Setting the biaxial strain in the (0001) plane for a given static permittivity of KBrO3 (R3m)

This page records a search for the biaxial strain in the (0001) plane that gives KBrO3 (R3m) a static permittivity of 6.10, within 0.04. All runs were made with PBE in VASP. No settings other than -3, -2, -1 and 0 % are accessible for the runs.

First, 0 % is tried. This gives 6.72. Too high a value was returned by the first run, made at an extreme setting. This left settings on a single side, of which −1 % was taken next. It gave 6.38. The linear estimate from the last two runs is about −1.8 %. At −2 %, the closest setting available, 6.09 is obtained. Since the tolerance is satisfied, the search stops at this point, after three runs.